**Dependence of the band gap of BaCd2P2 (P-3m1) on biaxial strain in the (0001) plane**

This section determines the biaxial strain in the (0001) plane at which the band gap of BaCd2P2 (P-3m1) equals 1.163 eV to within 0.010 eV, using GLLB-SC calculations in GPAW. Prior to these calculations, all structures were relaxed with PBE. Within the present scheme, calculations are possible exclusively at -0.8, 0, +0.8 and +1.6 %.

A first calculation at 0 % gives 1.358 eV. This exceeds the target. To establish which way the value changes, a second run is made at +0.8 %, with the result 1.260 eV.

A linear estimate from the last two runs gives about +1.59 %. Since +1.6 % is the nearest available setting, it is used next, yielding 1.169 eV. This value meets the target of 1.163 eV within the tolerance, and no further run is needed.